# Finding the pressure that gives ZnGeB4 (Pmmm) a chosen volume per atom

The question here is at which pressure the volume per atom of ZnGeB4 (Pmmm) comes within 0.03 Å³ of 9.03 Å³. I answered it with LDA calculations in CP2K. I can only run the calculation at the following settings: 0, 3, 6 and 9 GPa.

My first run was at 0 GPa, and the result is 9.23 Å³. The current value is too high. From physics, pressure lowers the volume per atom. The next setting is therefore 3 GPa, and there the value is 9.04 Å³. That result lies close enough to the target of 9.03 Å³, and the search stops after two runs.